**The density of Ge (diamond) as a function of biaxial strain in the (110) plane, and where it hits the target**

This search concerns Ge (diamond): which biaxial strain in the (110) plane gives a density of 5.361 g/cm³, within 0.020 g/cm³? Each run is a Tersoff calculation in LAMMPS. Only the settings -3, -2, -1 and 0 % are available, so the search is limited to these values.

We start at -3 % and get 5.588 g/cm³.
So far the result is too high. We know that stretching a crystal usually lowers its density, so the next run uses -1 %. It gives 5.415 g/cm³.
From the last two runs, a linear estimate points to -0.4 %. Rounding to the nearest available setting, we run at 0 % and obtain 5.330 g/cm³.
The target of 5.361 g/cm³ lies between the results for -1 % and 0 %, which are neighbouring settings, but neither result is within the tolerance. The closest is 0 %, with 5.330 g/cm³. A straight line between the two results reaches the target at about -0.4 %.